Search for the biaxial strain in the (100) plane that sets the density of AlGa2N3 (Cm)

The aim is to find the biaxial strain in the (100) plane at which AlGa2N3 (Cm) has a density of 5.40 g/cm³, within 0.01 g/cm³. The density is calculated with PET-OMAD-S in UPET. The available settings are limited to -4.5, -3, -1.5 and 0 %.

At 0 %, the first run yields 5.21 g/cm³. Given that stretching a crystal usually lowers its density and that the present value is too low, the next run uses −3 %. Its result is 5.40 g/cm³. The result lies within the tolerance, so the search stops here.